Matching a wanted band gap among crystals that contain yttrium

The task: find among 10 crystals that contain yttrium one whose band gap is 1.34 eV, within 0.30 eV. I worked through the candidates one at a time with G0W0@PBEsol in VASP. The structures themselves come from an earlier relaxation with r2SCAN.

Each candidate's mean atomic mass was available before the search:

```
candidate    structure  mean atomic mass (u)
YAlO3         P6_3/mmc                  32.8
Na3YF6           Fm-3m                  27.2
YN           rock salt                  51.5
YZn2InSi2N6         P1                  39.6
YZnSiN3             Cc                  37.4
Y3AlInN5            Cm                  47.9
YInF6           P4/mmm                  39.7
YCuO2         P6_3/mmc                  46.1
YGaN2            P-4m2                  46.7
YScInN3           I4mm                  48.5
```

For crystals that contain yttrium, earlier results show a clear tendency: a higher mean atomic mass mostly comes with a smaller band gap. I let this guide the choice. The search opens with Na3YF6, whose band gap turns out to be 9.07 eV. The value is too high, so the next candidate has a higher mean atomic mass: Y3AlInN5, at 47.9 u, giving 2.09 eV. Drawing a straight line through the last two results, I expect the target near a mean atomic mass of 50.1 u. The closest candidate left is YN, at 51.5 u, which gives 0.71 eV. By a straight line through the last two points, the target should lie at a mean atomic mass near 49.9 u. I chose YScInN3 (48.5 u) and got 1.47 eV. This crystal fits the target of 1.34 eV, and I stopped there after four runs.